**Tuning the change in volume per atom of CdS (wurtzite) by pressure**

This search concerned the pressure needed for CdS (wurtzite) to reach a change in volume per atom of −4.4 %, within 0.3 %. The change in volume per atom was calculated with PET-OMAD-S, using UPET. Runs could be performed only at 1.5, 3, 4.5 and 6 GPa.

At 6 GPa, the first run gave −7.9 %. Since the first run was at the limit of the range and gave too low a value, every remaining candidate lay on one side of it. The following run used 4.5 GPa and returned −6.3 %. A straight line through the last two runs reached the target at about 2.7 GPa. The nearest available setting was 3 GPa, which gave −4.4 %. That value was close enough to −4.4 %, and no further runs were made. In total the search took three runs.